## Adjusting thickness of a hydrogen-capped film with (110) faces to reach a chosen band gap in SiC (zinc blende)

Task: set the thickness of a hydrogen-capped film with (110) faces so that the band gap of SiC (zinc blende) is 3.45 eV, within 0.04 eV. Method: HSE06@PBE. Program: GPAW 26.7.0. The structures used here come from a relaxation with PBE. That step came first. Calculations can be done at 4.6, 6.2, 7.7 and 9.3 Å and at no other setting.

Start at 9.3 Å. The run gives 2.97 eV. The first run used a setting at one end of the range. Its value was too low. Only settings on one side remain. The next run uses 7.7 Å. It gives 3.04 eV. Not far enough yet. Going further, to 6.2 Å, gives 3.43 eV. The run at 6.2 Å gives 3.43 eV. This meets the target of 3.45 eV. Total: three runs.